At which pressure the volume per atom of SnSiO4 (Cmmm) comes to 9.790 Å³, within 0.010 Å³, is settled here by calculations with rigid-ion Morse in LAMMPS. Within this work, runs are possible at 0, 2, 4 and 8 GPa and at no other settings.

With 0 GPa as the first setting, the result is 10.080 Å³. It is known that pressure lowers the volume per atom. With the present value too high, the next run therefore uses 2 GPa, which yields 10.004 Å³. From a straight line through the last two points, about 7.6 GPa should reach the target. Running at the nearest setting, 8 GPa, gives 9.792 Å³. With 9.792 Å³ at 8 GPa, the target of 9.790 Å³ is met, after three runs in total.